### Selection of a crystal by minimum direct gap from crystals that contain germanium

Among 12 crystals that contain germanium, the search looks for a minimum direct gap of 1.235 eV, allowing 0.200 eV. Each candidate is calculated separately with LAK in VASP 6.6.1. All calculations start from structures relaxed earlier with PBEsol. The candidates and their known mean atomic masses:

| candidate | structure | mean atomic mass (u) |
|---|---|---|
| MgGeAs2 | I-42d | 61.7 |
| Si5GeN8 | I-4 | 23.2 |
| Si3Ge3PbC | Cm | 65.2 |
| GeO2 | P4_12_12 | 34.9 |
| Ge2SnO6 | C222 | 40.0 |
| GeSn2N4 | Pm | 52.3 |
| Ge2SnN4 | Pm | 45.7 |
| HgGeSe2 | Pmn2_1 | 107.8 |
| GeSnO4 | P-6m2 | 42.6 |
| Si3Ge2Sn | P3m1 | 58.0 |
| Al4GeO8 | C2/m | 23.7 |
| Zr3GeO8 | P-4m2 | 39.5 |

Among crystals that contain germanium, a higher mean atomic mass has mostly gone with a smaller minimum direct gap in earlier results. The search uses this as a guide. Run 1: HgGeSe2, with a minimum direct gap of 0.844 eV. Since the value is below the target, the search moves to a lower mean atomic mass. Si3Ge3PbC, at 65.2 u, yields 0.476 eV. The result for Si3Ge3PbC moved away from the target, against the rule of thumb. The mean atomic mass alone does not decide the outcome. The search continues. Since the value is below the target, the search moves to a lower mean atomic mass. GeSn2N4, at 52.3 u, yields 1.114 eV. This crystal is the one sought, and the search stops after three runs.